The pressure at which Cd3Te2Se (Imm2) attains a specified volume per atom

For Cd3Te2Se (Imm2), the question is which pressure yields a volume per atom of 28.6 Å³, within 0.2 Å³. The answer is sought through PET-MAD-S 1.6 calculations performed with UPET. Results can be obtained at 0, 2, 4 and 8 GPa. Intermediate or additional settings are not available.

The first run, at 0 GPa, gives 33.0 Å³.

At this stage the result is too high. It is known that pressure lowers the volume per atom. The search therefore moves to 2 GPa, where the value is 31.6 Å³.

A straight line through the last two runs reaches the target at about 6.3 GPa. The nearest available setting, 8 GPa, gives 28.7 Å³.

The value is sufficiently close to the target of 28.6 Å³, and the search is complete after three runs.

The runs described above are collected in the table that follows, ordered as they were performed.

| pressure (GPa) | volume per atom (Å³) |
|---|---|
| 0 | 33.0 |
| 2 | 31.6 |
| 8 | 28.7 |